Question: which of 10 crystals of four elements has a band gap of 0.357 eV, within 0.050 eV? The band gap is calculated with PBE+D3(BJ) in GPAW, one candidate at a time. The calculations use structures relaxed beforehand with PBE.

The mean atomic mass is known for all candidates and is given here.

```
candidate    structure  mean atomic mass (u)
Al2Ga3As3P2       Imm2                  55.0
Sr2AgAuBi2       P-6m2                 149.7
Mg6ZnCdO8         C2/m                  28.2
MgZn6CdO8         Imm2                  41.1
AgPb4Se4S4         R3m                 106.2
Al2Ga5InAs8         Cm                  69.8
AlB2AsP2          P3m1                  30.9
BaCdSbF         P4/nmm                  97.6
Al6SbAs3P2          Cm                  47.5
AlIn3AsP3           Pm                  67.4
```

For crystals of four elements, earlier results indicate that the band gap is mostly smaller where the mean atomic mass is higher. The search uses this to decide which candidate to try.

1. Starting with Mg6ZnCdO8 gives a band gap of 2.592 eV.
2. This is too high. The next candidate is Sr2AgAuBi2, whose mean atomic mass is higher, at 149.7 u. It gives 0.000 eV.
3. The result is below the target. AgPb4Se4S4 has a lower mean atomic mass (106.2 u) and is tried next. It gives 0.000 eV.
4. Too low, so the search moves to a lower mean atomic mass. BaCdSbF has 97.6 u and gives 0.375 eV.

Result: BaCdSbF, with 0.375 eV. This meets the target.